**Reaching a set minimum direct gap in AlGa3O6 (R3) by changing the biaxial strain in the (0001) plane**

The question is at which biaxial strain in the (0001) plane the minimum direct gap of AlGa3O6 (R3) reaches 2.812 eV, within 0.030 eV. We answer it with PBE calculations in Quantum ESPRESSO 7.5. The available runs are at -1, 0, +1 and +2 % only.

The first calculation is at 0 %, and it gives 3.213 eV. This is above the target, and one run is not enough to know which way to move. At +1 % the result is 3.055 eV. From the last two runs, a straight line gives about +2.5 %. Closest available is +2 %, which gives 2.808 eV. That lands within the tolerance around the target 2.812 eV, and we stop.

All the runs so far appear below, from first to last.

| strain (%) | minimum direct gap (eV) |
|---|---|
| 0 | 3.213 |
| 1 | 3.055 |
| 2 | 2.808 |